Using VASP with LDA, the ionisation energy was computed candidate by candidate to find which of 9 sheets that contain iodine comes to 6.366 eV within 0.050 eV. Prior to computing the properties, each structure was relaxed with PBE+D3(BJ). Each candidate's band gap has been obtained in earlier calculations. The values are summarised in the following table.

```
candidate,form,band gap (eV)
BiSbS2I2,2 layers,1.511
LaYI2O2,2 layers,3.418
Ga2Te2ICl,4 layers,1.371
CuI,2 layers,1.697
Bi2PICl2,2 layers,0.964
CdGeI4,single layer,1.841
CaPb3I8,2 layers,2.573
AsI3,single layer,2.143
BiI3,2 layers,2.317
```

In earlier results for sheets that contain iodine, a larger band gap usually came with a higher ionisation energy. Candidates were selected with this in mind. Calculation starts with Ga2Te2ICl, which gives 5.805 eV. Since the value is below the target, the next choice is AsI3, whose band gap is larger at 2.143 eV. The result is 6.366 eV. The search thus ends with this crystal, which meets the target within the tolerance.